Sought: one of 8 films with (001) faces that contain cobalt with a density of states near the Fermi level of 1.25 states/eV per atom, within 0.03 states/eV per atom. Candidates are calculated one at a time with PBE in Quantum ESPRESSO.

The table gives the mean nearest-neighbour distance of every candidate from earlier calculations.

| candidate | crystal structure | film | mean nearest-neighbour distance (Å) |
|---|---|---|---|
| FeCo2Ni2Pd(001) | – | 12 Å, Pd at the surface | 2.44 |
| CoNi2Si6(001) | Immm | 22.9 Å | 2.32 |
| FeCo(001) | Imma | 8.1 Å | 2.42 |
| AlCo2Ru2(001) | – | 7 Å, Co at the surface | 2.53 |
| Mn3CoB4(001) | – | 8 Å, Co at the surface | 1.92 |
| CoNi3Si4(001) | P2_1/m | 7.7 Å | 2.29 |
| Co3Se4(001) | C2/m | 10.7 Å | 2.31 |
| Co5Ru(001) | P2/m | 18.6 Å | 2.48 |

For films with (001) faces that contain cobalt, earlier results link a larger mean nearest-neighbour distance to a higher density of states near the Fermi level in most cases. The choice follows this rule.

AlCo2Ru2(001) is calculated first and gives 1.50 states/eV per atom. The value lies above the target, so FeCo(001) is chosen for its smaller mean nearest-neighbour distance, 2.42 Å. It yields 0.79 states/eV per atom. The last two results, joined by a straight line, suggest a mean nearest-neighbour distance of about 2.49 Å. The nearest candidate still available is Co5Ru(001) at 2.48 Å. It gives 1.17 states/eV per atom. The search found no match. By the results and the search rule, the wanted crystal should have a mean nearest-neighbour distance from 2.48 Å to 2.53 Å, and no untried candidate lies in that range. The closest result was 1.17 states/eV per atom, for Co5Ru(001).